What share of Sr replaced by Ba brings SrZrO3 (Pnma) to the wanted volume per atom

The task is to find the share of Sr replaced by Ba at which SrZrO3 (Pnma) has a volume per atom of 14.1 Å³, to within 0.1 Å³. The volume per atom is calculated with PBE in Quantum ESPRESSO. The available settings are 0, 25, 50, 75 and 100 %, and no other values can be run.

A first run is made at 100 %, and it gives 15.1 Å³. Next comes 50 %, which gives 14.7 Å³. It is chosen because the first run, made at the extreme setting, gave a value that was too high, so only settings on the opposite side are left to try.

The direction was right, the step too short. A run at 25 %, further in the same direction, gives 14.4 Å³. The result improved without reaching the target. Continuing in the same direction to 0 % yields 14.1 Å³. The search is therefore complete after four runs, with the result within the tolerance.

The runs described so far are summarised in the following table, in the order they were made.

```
share replaced (%),volume per atom (Å³)
100,15.1
50,14.7
25,14.4
0,14.1
```